Looking through crystals that contain molybdenum for a set value of density

Runs with PBE in the unnamed plane-wave code are made on 13 crystals that contain molybdenum, one candidate at a time, to find one with a density of 8.33 g/cm³ to within 0.30 g/cm³.

Below, for each candidate, is its mean atomic mass, which is known beforehand.

| candidate | structure | mean atomic mass (u) |
|---|---|---|
| NbMo2Te6 | R-3 | 117 |
| Mg6MoBi | Amm2 | 56 |
| HfMoSe4 | F-43m | 98 |
| Mo2Si | I4_1/amd | 73 |
| MoN2 | P4/mbm | 41 |
| MoH6 | Cm | 15 |
| ZrMo3C | P4/nmm | 78 |
| AlW3Mo | P4mm | 135 |
| FeMo | rock salt | 76 |
| TiMoSe4 | P-6m2 | 77 |
| WMo3Ge8 | P4/mmm | 88 |
| HfMo3 | Cu3Au type | 117 |
| MoGe | P6/mmm | 84 |

The choice is steered by earlier results for crystals that contain molybdenum, in which mean atomic mass and density mostly rise together, a higher mean atomic mass going with a higher density.

The calculation for MoN2, the first candidate, gives 7.97 g/cm³.

That is too low, so a crystal with a higher mean atomic mass is next: Mg6MoBi, whose mean atomic mass is 56 u. It gives 4.39 g/cm³.

Mg6MoBi does not follow the rule of thumb: its result is further from the target. Mean atomic mass alone is not enough to guide the choice, and we go on. Since that is too low, HfMoSe4 is run next for its higher mean atomic mass (98 u). It gives 8.25 g/cm³.

This crystal meets the target of 8.33 g/cm³, so no further candidates need checking.